# Finding the share of As replaced by Si that gives W2As3 (C2/m) a target lattice parameter b

We want the lattice parameter b of W2As3 (C2/m) to come to 3.2838 Å, give or take 0.0030 Å, and we look for the share of As replaced by Si that does this. Each run is a PBE calculation in VASP 6.6.1. We can only run the calculation at the following settings: 0, 5.56, 8.33 and 16.67 %.

The starting run at 5.56 % comes out at 3.2977 Å.
That is too high, and from a single run we cannot tell which way to go. A second run at 16.67 % gives 3.2560 Å.
Fitting a straight line through the last two results gives about 9.3 %. The next run is at 8.33 %, as close as we can get, and it gives 3.2837 Å.
Since this lies within the tolerance, we stop here.